The goal is to find which of 12 crystals of space group Pm has a maximum zone-centre phonon frequency without LO shift of 354.95 cm⁻¹, within 30.00 cm⁻¹. The maximum zone-centre phonon frequency without LO shift is calculated with MACE-MPA-0+D3(BJ) in MACE, one candidate at a time.

The next table shows one value per candidate. It is the volume per atom, taken from earlier calculations.

| candidate | volume per atom (Å³) |
|---|---|
| ZrHfPb2O6 | 14.7 |
| Al3SbAs2 | 24.5 |
| GeSnSe2S2 | 22.5 |
| In3SbAs2 | 30.6 |
| Na2C2SN2O | 17.8 |
| Ga2In2SbAs3 | 27.2 |
| BiSb3Te4Se2 | 30.5 |
| MgZn2CdTe4 | 31.4 |
| ZnGa6SiN8 | 11.2 |
| TaNbSb2O10 | 14.1 |
| Zn4Te3Se | 27.1 |
| MgZn2CdS4 | 21.5 |

Earlier results for crystals of space group Pm show a trend. Those with a larger volume per atom mostly have a lower maximum zone-centre phonon frequency without LO shift. We use this to guide the choice. The first crystal to be calculated is In3SbAs2. It gives 217.21 cm⁻¹. This is too low. The next choice is BiSb3Te4Se2, which has a smaller volume per atom of 30.5 Å³. Its result is 178.60 cm⁻¹. With BiSb3Te4Se2, the search moved in the wrong direction. This goes against the rule of thumb. Other things besides the volume per atom must matter. The next step follows. Since the value is too low, the search moves to a smaller volume per atom. The next candidate is Ga2In2SbAs3, with 27.2 Å³. It gives 246.63 cm⁻¹. Following a linear estimate, the target should lie at a volume per atom of about 21.9 Å³. No remaining crystal is closer to this than MgZn2CdS4, at 21.5 Å³. Its result is 346.42 cm⁻¹. The result lies within the tolerance. This crystal is the answer, found after four runs.